For InSe (R3m), the aim was to find the biaxial strain in the (0001) plane at which the density came to 5.60 g/cm³, to within 0.01 g/cm³. This was done by calculations with rev-vdW-DF2, using VASP 6.6.1. Only the settings -3, -2, -1 and 0 % were open to calculation.

The value obtained in the first run, at −2 %, was 5.52 g/cm³. The current result was too low. As stretching a crystal usually lowers its density, the setting was moved to −3 %, where the value came out at 5.60 g/cm³. Since the value was within the tolerance, the search concluded, having required two runs in all.